What strain along a shortest lattice vector under uniaxial stress puts the minimum direct gap of ZrHfSn4S12 (single layer) at 1.062 eV? Within 0.010 eV is good enough. We try settings one by one with PBE in VASP. The choices are 0, +1, +2 and +4 %. Those are the only settings we can run.

We start at 0 %. That gives 0.984 eV.

Too low at the extreme setting. So we can drop that end and look only the other way. +2 % is next. The result is 1.125 eV.

Draw a straight line through the last two runs. It hits the target at about +1.1 %. The nearest setting we can use is +1 %. There we get 1.058 eV.

This one is within the tolerance. So we are finished. It took three runs.